Tuning the band gap of CdGeO3 (R-3c) by biaxial strain in the (0001) plane

At what biaxial strain in the (0001) plane would the band gap of CdGeO3 (R-3c) reach 1.45 eV, within 0.03 eV? Calculations with r2SCAN in VASP 6.6.1 were used to find out. Only a fixed set of settings was available for the simulations: -2, -1, 0, +1 and +2 %.

The search began at 0 %, which gave 1.74 eV. The first value was too high. Without knowing which way to move, we ran a second calculation at -1 %, which gave 1.87 eV.

Drawing a straight line through the two latest results suggested about +2.2 %. The nearest setting, +2 %, gave 1.43 eV. This matched 1.45 eV closely enough, and the search was complete.